Goal: find among 10 crystals that contain oxygen a crystal whose band gap is 1.29 eV, within 0.09 eV. Each candidate was calculated separately with PBE in ABINIT 10.8.3. The formation energy of each candidate was already known from earlier calculations and is listed below.

```
candidate        structure  formation energy (eV/atom)
SiGe2Sn3O12             P2                      -1.612
Li6WO6                 R-3                      -2.091
LiNbO3                C2/c                      -2.533
AlAgO2                R-3m                      -1.937
TiO2                  Pnma                      -3.043
Ti2CO6                C222                      -2.309
In2Pb2O5              Ima2                      -1.201
NaLiO         half-Heusler                      -1.371
Zn2Cd2GeSnO8          Pmm2                      -1.338
LuScAl2O6            P-3m1                      -3.214
```

For crystals that contain oxygen, earlier results indicated that the band gap is mostly smaller where the formation energy is higher. The choice was guided by this. For Ti2CO6, the first candidate, the result was 3.16 eV. The value was above the target. We moved to a higher formation energy and took In2Pb2O5 (-1.201 eV/atom), which gave 1.35 eV. So this was the crystal in question, found after two runs.